**Biaxial strain in the (0001) plane needed for a given strain normal to the plane in MgCd2O3 (P-3m1)**

For MgCd2O3 (P-3m1), the aim is to locate the biaxial strain in the (0001) plane at which the strain normal to the plane equals 0.82 % within 0.20 %. The runs below were done with PBE in CP2K. For this question the available runs cover -2, -1, +1 and +2 % only.

The search begins at +1 %, where the result is -0.81 %. So far the result is too low. It is known that a crystal that is stretched in a plane usually gets thinner across it, so -2 % is the natural next step, and it gives 1.50 %. By a linear estimate from the last two runs, the target should lie near -1.1 %. Using the closest available setting, -1 %, gives 0.73 %. This result lies within the tolerance, and the search ends.